### Search among crystals of four elements for a target formation energy

Goal: find which of 9 crystals of four elements has a formation energy of -1.8619 eV/atom, within 0.0800 eV/atom. Candidates are calculated one at a time with PBE in SIESTA.

Known volume per atom of the candidates, from earlier calculations:

| candidate | volume per atom (Å³) |
|---|---|
| NaSr2CBr (P4mm) | 30.747 |
| Na2TaZnO4 (P-6m2) | 14.348 |
| NiPtSiGe (Pmc2_1) | 14.739 |
| RbMnCuN2 (P-4m2) | 16.658 |
| TaAlPb2O6 (Amm2) | 12.574 |
| HfSiSnC (P3m1) | 19.228 |
| Cd3Hg3Se2S4 (P3m1) | 27.145 |
| Sr2MgReSe6 (Fm-3m) | 26.078 |
| TiAlSb2O6 (Pmm2) | 12.765 |

The choice is guided by earlier results for crystals of four elements: there, a larger volume per atom mostly means a higher formation energy.

1. Starting with HfSiSnC, we obtain a formation energy of 0.5637 eV/atom.
2. Above target. The next candidate, TiAlSb2O6, has a smaller volume per atom of 12.765 Å³ and gives -1.9878 eV/atom.
3. Below target. The next candidate, Na2TaZnO4, has a larger volume per atom of 14.348 Å³ and gives -1.8495 eV/atom.

The target of -1.8619 eV/atom is met, and the search ends with this crystal.